The aim is to find, among 13 crystals that contain platinum, one with an effective electron mass of 0.872 mₑ, to within 0.070 mₑ. Candidates are calculated one after another with rVV10, using the unnamed plane-wave code.

The band gap of each candidate is known from earlier calculations:

| candidate | structure | band gap (eV) |
|---|---|---|
| HfPtS4 | C2/m | 0.4 |
| PdPtS4O10 | P-1 | 0.5 |
| PtSnS4 | P2/m | 0.7 |
| Pt4SeS3O4 | P3m1 | 0.5 |
| PtSnS4 | P-3m1 | 0.5 |
| PtO2 | CdI2 type | 1.2 |
| Pt3SnS8 | P-3m1 | 0.5 |
| ZrPtS4 | P2/m | 0.6 |
| PdPtSe4O10 | P-1 | 0.7 |
| HfPtS4 | P2/m | 0.7 |
| PtS2 | CdI2 type | 0.3 |
| PtH12C12N2Cl4 | P-1 | 0.9 |
| HfPtPbO4 | I4mm | 0.6 |

The choice is guided by a trend seen earlier for crystals that contain platinum. Those with a larger band gap mostly show a larger effective electron mass. The first candidate is HfPtS4 (C2/m), with an effective electron mass of 0.383 mₑ. Below the target. Next is ZrPtS4, with a band gap of 0.6 eV, which is larger. The calculation gives 0.423 mₑ. Since the value lies below the target, we take PtSnS4 (P2/m), whose band gap is larger at 0.7 eV. Its result is 0.477 mₑ. That is below the target, so the next candidate has a larger band gap: PtH12C12N2Cl4, at 0.9 eV. It gives 0.917 mₑ. That matches the target 0.872 mₑ within the tolerance, and the search ends after four runs.